We want to find the biaxial strain in the (001) plane at which the density of states near the Fermi level of Mn6FeNi7 (P4/mmm) comes to 0.741 states/eV per atom, to within 0.004 states/eV per atom, and use PW91 calculations in SIESTA 5.4.2 for this purpose. The crystal structures used here had been relaxed beforehand with PBE. We cannot choose the setting freely, because runs are possible only at -4.5, -3, -1.5 and 0 %.

The search begins at -1.5 %, where the value is 0.779 states/eV per atom. This value lies above the target. One run alone does not tell us in which direction to go, so we try -4.5 % next and obtain 0.693 states/eV per atom. A linear estimate based on the last two runs places the target at roughly -2.8 %. At -3 %, the closest setting we can use, the result is 0.741 states/eV per atom. This agrees with the target within the tolerance, which concludes the search.